The aim was to find the biaxial strain in the (0001) plane at which the density of Al2SbP (R3m) reached 3.595 g/cm³ within 0.005 g/cm³. This was determined from LDA calculations in CP2K. The grid of settings comprised -1, -0.5, 0, +0.5 and +1 % only.

The initial setting was 0 %, giving 3.580 g/cm³. The value obtained so far was too low. Since stretching a crystal usually lowers its density, the next run used -0.5 %, which gave 3.607 g/cm³. No available setting reproduced the target of 3.595 g/cm³ within the tolerance. It lay between the results for the neighbouring settings -0.5 % and 0 %. The better of these was -0.5 %, with 3.607 g/cm³, and a straight line through both results crossed the target at approximately -0.28 %.